To find a crystal with a minimum direct gap of 1.020 eV, within 0.100 eV, among 13 crystals of three elements, we calculate the minimum direct gap of the candidates one by one, with revPBE in SIESTA. The geometry of each crystal comes from an earlier relaxation with r2SCAN. Each candidate's mean atomic mass is known in advance. Here they are.

```
candidate  structure  mean atomic mass (u)
InAlSb2         P3m1                  96.3
NbAlO4          Pbcn                  30.6
K6ZnSe4       P6_3mc                  56.0
Hf3TiO8         P2/m                  59.3
Rb2Pd3Se4       Fddd                  89.6
Si7SnC8          R3m                  25.7
AlNO4         P3_121                  17.5
HfTiS4            Pc                  59.1
Si5Ge7N16         P1                  31.2
ScAuC         P6_3mc                  84.6
ZrNiO3           R3c                  39.6
HfNiO3           R3c                  57.0
W2MoO9          Cmmm                  50.6
```

For crystals of three elements, earlier results suggest that where the mean atomic mass is higher, the minimum direct gap is mostly smaller. That points us toward the next candidate.

The search begins with AlNO4, whose minimum direct gap turns out to be 5.827 eV. Since the value is too high, we pick a candidate with a higher mean atomic mass. That is InAlSb2, at 96.3 u, which yields 0.510 eV. The straight line through the two most recent results meets the target at a mean atomic mass near 88.7 u. So Rb2Pd3Se4 is next, at 89.6 u, and it gives 1.055 eV. The search is complete after three runs, since this crystal meets the requirement.